For Zn2InCuS4 (I-42m), the strain along [110] under uniaxial stress is varied until the volume per atom lies within 0.01 Å³ of 20.54 Å³. The volume per atom at each setting is calculated with r2SCAN in the unnamed code. Runs are available only at 0, +0.8, +1.6 and +2.4 %.

Run 1 at 0 %: 20.37 Å³.

The last result is too low. Given that stretching a crystal usually gives it more volume, the search continues with +1.6 %. The result there is 20.49 Å³.

A linear estimate from the last two runs puts the target near +2.27 %. The closest setting available is +2.4 %, and it yields 20.54 Å³.

The result matches the target of 20.54 Å³ within the tolerance, so the search stops after three runs.